## Looking through crystals that contain zinc for the right volume per atom

This example shows how to search 12 crystals that contain zinc for a volume per atom of 15.0 Å³, to within 0.7 Å³, by calculating the volume per atom of one candidate at a time with PBE in VASP 6.6.1.

Before we start, here is the mean atomic mass of each candidate, which is known in advance.

| candidate | structure | mean atomic mass (u) |
|---|---|---|
| MnZnTeO | P3m1 | 66.0 |
| Zn2CdSnO4 | P1 | 53.2 |
| Mg3ZnGe2Sn2N8 | P1 | 39.6 |
| ZnHgSe2 | R3m | 106.0 |
| Zn6CuO7 | Imm2 | 40.6 |
| MgZnTe2O8 | P2 | 39.4 |
| Cs2Zn3SN2 | P6/mmm | 65.3 |
| Zn5Te2SeS2 | C222_1 | 72.5 |
| ZnFe2Pd | Pmm2 | 70.9 |
| Zn5TeC2 | P-62m | 59.8 |
| HoZn4Al4Ni4 | I4/mmm | 59.2 |
| Zn3HgTe4 | P3m1 | 113.4 |

For crystals that contain zinc, earlier results suggest that the volume per atom is mostly larger where the mean atomic mass is higher. This is our guide in choosing the next candidate. Our first calculation is for ZnHgSe2, and it gives 27.1 Å³. That is too high, so we pick a crystal with a lower mean atomic mass: MnZnTeO, whose mean atomic mass is 66.0 u. It gives 20.7 Å³. We are above the target, so we go to Zn6CuO7, whose mean atomic mass is lower at 40.6 u. This gives 12.3 Å³. Using a linear estimate from the last two results, the target should lie at a mean atomic mass of about 48.8 u. The nearest candidate left is Zn2CdSnO4, at 53.2 u, which gives 14.8 Å³. That falls within the tolerance, so the search among the crystals is complete.